Among 11 crystals that contain chlorine, which reaches a band gap of 4.6 eV to within 0.1 eV? Unnamed-code calculations with PBEsol, one candidate at a time, will tell.

For every candidate, the shortest interatomic distance is already available from previous calculations and is listed below.

<table>
<tr><th>candidate</th><th>structure</th><th>shortest distance (Å)</th></tr>
<tr><td>KCl</td><td>zinc blende</td><td>3.010</td></tr>
<tr><td>ZrCl4</td><td>P2/c</td><td>2.317</td></tr>
<tr><td>KCl</td><td>rock salt</td><td>3.121</td></tr>
<tr><td>CsGeCl3</td><td>R3m</td><td>2.417</td></tr>
<tr><td>Rb2LiSbCl6</td><td>Fm-3m</td><td>2.522</td></tr>
<tr><td>Cs2NaScCl6</td><td>Fm-3m</td><td>2.471</td></tr>
<tr><td>LuCl3</td><td>R-3c</td><td>2.574</td></tr>
<tr><td>TlCl</td><td>NiAs type</td><td>3.167</td></tr>
<tr><td>Rb2ScAgCl6</td><td>Fm-3m</td><td>2.466</td></tr>
<tr><td>CuCl</td><td>zinc blende</td><td>2.291</td></tr>
<tr><td>LiScTl2Cl6</td><td>Fm-3m</td><td>2.455</td></tr>
</table>

The shortest interatomic distance serves as a guide here, since earlier results for crystals that contain chlorine show that a larger shortest interatomic distance mostly comes with a larger band gap.

1. The calculation for ZrCl4, the first candidate, yields 3.7 eV.
2. The value falls short of the target, so the next candidate has a larger shortest interatomic distance. Cs2NaScCl6, at 2.471 Å, gives 4.0 eV.
3. Below the target. Next is LuCl3, whose shortest interatomic distance is larger at 2.574 Å, with a result of 4.6 eV.

The crystal fits the target 4.6 eV. The search is finished.